Which biaxial strain in the (0001) plane brings the mean nearest-neighbour distance of SiGe7C8 (P3m1) to 1.875 Å? We accept results within 0.001 Å. Each run is done with tblite 0.8.0 at the GFN1-xTB level. Runs can be done at -1.6, -0.8, 0, +0.8 and +1.6 % and nowhere else. Any answer has to come from one of these settings.

We start at 0 %. The result is 1.880 Å.

So far the result is too high. From physics, stretching a crystal usually moves its atoms apart. The next setting is chosen on the side this points to. -1.6 % gives 1.870 Å.

The last two runs suggest, by a straight line, a setting of about -0.80 %. The closest we can use is -0.8 %. It gives 1.875 Å.

The result falls within the tolerance. The search is done, with three runs in total.